Our target is a minimum direct gap of 5.772 eV for BeSe (zinc blende), within 0.020 eV. We vary the shear strain between [110] and [001] and calculate each setting with GLLB-SC in GPAW. Before these calculations, PBEsol relaxes all crystal structures. We restrict the search to 0, +1.5, +3 and +4.5 %, since the setup allows runs at these settings only.

Our first run uses 0 % and returns 6.051 eV. At the outermost setting the first run gives a value that is too high. The remaining candidates all lie on one side, and the next run, with +3 %, gives 5.783 eV. That meets the tolerance, and the search for 5.772 eV ends here.